The task is to find the thickness of a film with (110) faces at which AlSb (zinc blende) has an ionisation energy of 5.134 eV. A result within 0.003 eV counts. We use HSE06@PBE in GPAW. Keep in mind where the structures come from. They were relaxed earlier with PBE. The available settings are 4.4, 8.8, 13.2 and 17.6 Å. No values in between can be computed here.

Our starting point is 13.2 Å. There the value is 5.141 eV. Too high. We need a second point to see which way the value moves. At 4.4 Å it is 5.485 eV. That moved us away from the target. We turn around and try 17.6 Å. The result is 5.134 eV. The result lies within the tolerance. The search is over after three runs.